This section looks for the biaxial strain in its plane at which the film height of CdIBr (single layer) comes to 3.30 Å (to within 0.01 Å). The calculations use PET-OMat-S in UPET. Calculations can be run only at the following settings: -0.8, 0, +0.8 and +1.6 %.

Starting at +0.8 %, we obtain 3.24 Å. The value is too low. A single run cannot tell us in which direction to move, so we try -0.8 % next, which gives 3.31 Å. That is close enough to the target to count, and the search ends here.